Searching crystals of space group R-3m for a target volume per atom

This search asks which of 11 crystals of space group R-3m has a volume per atom of 13.7 Å³ to within 0.5 Å³. Candidates are calculated one by one with PBE, using the unnamed plane-wave code.

For guidance, the table below gives the known mean atomic mass of each candidate.

```
candidate,mean atomic mass (u)
Li3H8,2.6
PtW5Te,177.4
ZnC2,29.8
AlC2,17.0
Ga2F,52.8
SnAs2,89.5
Ge3Se2,75.2
Be3Cd2O3,37.5
Ba2TeSe,120.3
Mo2Si5,47.5
B2P,17.5
```

For crystals of space group R-3m, earlier results suggest that the mean atomic mass and the volume per atom tend to rise together. That helps in choosing which candidate to try.

Our first choice is Ga2F, with a result of 15.7 Å³. This is too high, so we go to a crystal with a lower mean atomic mass: Be3Cd2O3, whose mean atomic mass is 37.5 u. It gives 14.0 Å³. This is the crystal we were after, which ends the search after two runs.